Our goal is a crystal with a transverse speed of sound of 1.785 km/s, allowing 0.070 km/s either way. There are 14 crystals of space group Pmm2 to choose from, and each calculation, done with SevenNet-l3i5 in SevenNet 0.13.0, covers one of them. We already know the mean atomic mass of every candidate, as listed below.

| candidate | mean atomic mass (u) |
|---|---|
| Cu3Pd3Sn2 | 93.41 |
| Mg2Cd2TeSe3 | 79.74 |
| Au3Pd3Sn2 | 143.45 |
| TaAlPb2O6 | 71.83 |
| Si7Ge | 33.65 |
| NaYZr2O6 | 39.03 |
| Ag3Pd3Sn2 | 110.04 |
| Cd4Te3S | 108.06 |
| Ni3Ag2AuSn2 | 103.28 |
| SrZr2SnO6 | 48.48 |
| Ti2TaWSi4 | 71.61 |
| WMoN2 | 76.95 |
| RhRu11 | 101.22 |
| Zn3HgTe3S | 101.45 |

For crystals of space group Pmm2, earlier results show the mean atomic mass and the transverse speed of sound mostly moving in opposite directions, so a higher mean atomic mass suggests a lower transverse speed of sound. That guides our choice. Starting with Au3Pd3Sn2, we get 1.010 km/s. Being below the target, the result points to a lower mean atomic mass. For Ag3Pd3Sn2 (mean atomic mass 110.04 u), the calculation gave 1.528 km/s. The last two results define a straight line that meets the target at a mean atomic mass of around 93.46 u. The nearest remaining crystal is Cu3Pd3Sn2 (93.41 u), which gives 1.546 km/s. This is too low, so a crystal with a lower mean atomic mass is chosen next: Mg2Cd2TeSe3, with a mean atomic mass of 79.74 u. It gives 1.831 km/s. So this crystal is the one we were looking for.